**Screening crystals that contain nitrogen for a target density**

Which of 12 crystals that contain nitrogen has a density of 4.07 g/cm³, within 0.30 g/cm³? The density is calculated with r2SCAN in VASP 6.6.1, one candidate at a time. The candidates and their known mean atomic masses:

| candidate | structure | mean atomic mass (u) |
|---|---|---|
| TaWCN | R3m | 97.70 |
| Al3Ga5P4N4 | P1 | 38.09 |
| LaZrNO2 | Pmma | 55.23 |
| TiPN3 | Amm2 | 24.17 |
| YScGa2N4 | Cm | 41.17 |
| ZrTiN2 | Cm | 41.78 |
| ZrHfN2 | P4/nmm | 74.43 |
| Pt2BrN | P-4m2 | 121.02 |
| Al4In2As3N3 | Cm | 50.36 |
| La2Sc8AlInN12 | C2/m | 39.47 |
| HfTiVN3 | P3m1 | 53.22 |
| Y2Al3BN6 | Cm | 29.47 |

The choice is guided by earlier results for crystals that contain nitrogen: where the mean atomic mass is higher, the density is mostly higher as well.

1. The first candidate is YScGa2N4. Its density comes out at 5.88 g/cm³.
2. Too high. Next comes TiPN3, with a lower mean atomic mass of 24.17 u, giving 3.16 g/cm³.
3. On a straight line through the last two points, the target lies near a mean atomic mass of 29.86 u. Y2Al3BN6 (29.47 u) is nearest and yields 4.08 g/cm³.

This is the crystal the search was for, and no further candidate is checked.